PET-OMat-S calculations in UPET 0.3.1 are used to find at which biaxial strain in the (0001) plane the volume per atom of FeNiPt (P3m1) equals 12.88 Å³, within 0.04 Å³. The accessible settings are limited to -2, -1, 0, +1 and +2 %, and no intermediate values can be run.

Starting at +1 %, the result is 13.23 Å³. At this stage the value is too high. Given that stretching a crystal usually gives it more volume, 0 % is the setting to try next, and it gives 13.05 Å³. Next, a linear estimate through the last two runs gives about −0.9 %, so the run is made at −1 %, the nearest available. It gives 12.87 Å³. The search is complete, since this value is within the tolerance.